The question here is at which pressure the lattice parameter c of SiGe2Pb3 (P3m1) reaches 10.952 Å, within 0.006 Å. We answer it with PBE calculations in VASP. Runs can be done at 0, 0.5, 1 and 1.5 GPa, but not at any setting in between or beyond.

Our starting point is 0 GPa, which gives 11.081 Å. Physics helps here: pressure usually shortens the lattice parameters. As the current value is too high, we move to 1 GPa. The result is 10.992 Å. A straight line through the last two runs reaches the target at about 1.45 GPa. The nearest available setting is 1.5 GPa, which gives 10.951 Å. This lies within the tolerance, and we stop here after three runs.